The task is to find, among 12 crystals of four elements, a crystal with a volume per atom of 22.259 Å³, within 0.500 Å³. Candidates are calculated one after another with MACE-MPA-0+D3(BJ) in MACE 0.3.16.

The mean atomic mass is already known for each candidate and is listed below.

| candidate | mean atomic mass (u) |
|---|---|
| Mg2TiSiO6 (Cm) | 22 |
| AgSbH4O4 (P2/m) | 30 |
| CsLaHf2O6 (Amm2) | 72 |
| Mg3ZnSi4As8 (P1) | 53 |
| La2TaNbO8 (P2) | 57 |
| Al3In3WO12 (R3) | 42 |
| YScAl2N4 (R-3m) | 30 |
| Ga5InTe5Se (Cm) | 98 |
| KScSn2O6 (P4/mmm) | 42 |
| PtSn3Se3S5 (Pm) | 79 |
| Zn2Al3GaO8 (R-3m) | 29 |
| Sc2InCu3O6 (C2/m) | 41 |

Earlier results for crystals of four elements show that those with a higher mean atomic mass mostly have a larger volume per atom. This guides the choice of the next candidate.

The search opens with YScAl2N4. Its volume per atom is 10.433 Å³. The value is below the target, which points to a higher mean atomic mass. Accordingly, CsLaHf2O6 (mean atomic mass 72 u) is calculated and gives 14.357 Å³. Since the value lies below the target, Ga5InTe5Se follows, with its higher mean atomic mass of 98 u. It yields 29.379 Å³. From the last two results, a linear estimate places the target near a mean atomic mass of 86 u. PtSn3Se3S5, with 79 u, is the nearest candidate left and gives 22.489 Å³. This agrees with the target of 22.259 Å³ within the tolerance, which identifies the crystal sought after four runs.